Which biaxial strain in the (010) plane gives SiGeO4 (P2_1/c) the wanted minimum direct gap

At what biaxial strain in the (010) plane does the minimum direct gap of SiGeO4 (P2_1/c) reach 3.18 eV, within 0.05 eV? Calculations with PBE in Quantum ESPRESSO answer this. The settings that can be computed are -2.4, -1.2, 0, +1.2 and +2.4 %.

The first calculation is done at 0 %. It gives 2.69 eV. The value is below the target. A second run at -1.2 % is needed to find the direction. It gives 2.93 eV. A linear estimate from the last two runs puts the target near -2.4 %. The run is made at -2.4 %, the closest available setting. The result is 3.21 eV. The search ends here, after three runs. The result is within the tolerance.